## Finding the pressure that gives Ba2Sn3PbO9 (P4/mmm) the wanted volume per atom

Goal: find the pressure that brings the volume per atom of Ba2Sn3PbO9 (P4/mmm) to 13.42 Å³, give or take 0.04 Å³. Method: r2SCAN, code: VASP. Only 0, 2.5, 5, 7.5 and 10 GPa are available as settings for a run.

Our first setting is 0 GPa. It gives 13.96 Å³. The current result is too high. It helps to recall that pressure lowers the volume per atom. Following that, we moved to 5 GPa, with a result of 13.56 Å³. Drawing a straight line through the last two points puts the target near 6.8 GPa. So we go to 7.5 GPa, which gives 13.39 Å³. That is within the tolerance, so the search ends here.